# Films with (110) faces: locating a crystal with a prescribed ionisation energy

To identify a crystal with an ionisation energy of 4.82 eV (tolerance 0.10 eV) among 15 films with (110) faces, r2SCAN calculations were run in the unnamed code for one candidate at a time.

Previously calculated values of the band gap for the candidates are summarised below.

```
candidate,crystal structure,film,band gap (eV)
LaTaO4(110),Cmc2_1,3.8 Å,4.79
CuCl(110),zinc blende,5.6 Å,1.78
K2O(110),antifluorite,9.0 Å,1.40
AuSbTe(110),C2/c,12.6 Å,0.44
ZnO(110),P4_2/mnm,5.9 Å,1.93
YSc3InN5(110),I4mm,9.2 Å,1.09
AgCl(110),rock salt,15.4 Å,1.51
InAs(110),zinc blende,10.9 Å,0.95
Sn(110),diamond,"4.7 Å, H-capped",1.59
Bi2SeO6(110),Ccce,5.3 Å,3.52
Cd2SeS(110),P4/mmm,5.5 Å,1.11
K2SiF6(110),Fm-3m,5.7 Å,7.91
LiF(110),rock salt,4.3 Å,6.53
SiS2(110),I-42d,9.7 Å,2.80
Mg2C(110),antifluorite,11.5 Å,0.80
```

Candidates were selected using the trend found earlier for films with (110) faces: a larger band gap mostly came with a higher ionisation energy.

The first candidate was AgCl(110), for which the ionisation energy came out as 5.86 eV.

The next candidate, AuSbTe(110), was chosen for its smaller band gap of 0.44 eV, because the previous value was too high. It gave 4.86 eV.

With this result, the crystal that was looked for had been found.